The target is a band gap of 0.624 eV, within 0.100 eV. The candidates are 12 crystals of space group P-1. Each is calculated in turn with r2SCAN in GPAW. Earlier calculations give the formation energy of each candidate. The table lists these values.

```
candidate     formation energy (eV/atom)
Rb4SiO4                           -2.122
Zr7As4O8                          -2.531
Hf2NbVN4                          -1.553
Zr7N4O8                           -3.045
CuIr                               0.445
CuWS4                             -0.378
AlAgPt2F12                        -2.037
Zr7P4O8                           -2.594
Cs3Mg3Br5Cl4                      -2.128
NaLiY2S4                          -2.140
PdPtAs4                           -0.389
AlCu                              -0.238
```

The choice rests on earlier results for crystals of space group P-1. There, a higher formation energy mostly comes with a smaller band gap.

We start with Rb4SiO4. The result is 3.240 eV. This is too high. So a crystal with a higher formation energy comes next. That is CuWS4, with a formation energy of -0.378 eV/atom. It gives 0.000 eV. The last two results define a straight line. It reaches the target at a formation energy of roughly -0.714 eV/atom. The nearest candidate left is PdPtAs4, at -0.389 eV/atom, which gives 0.632 eV. The result meets 0.624 eV. So this crystal is the answer.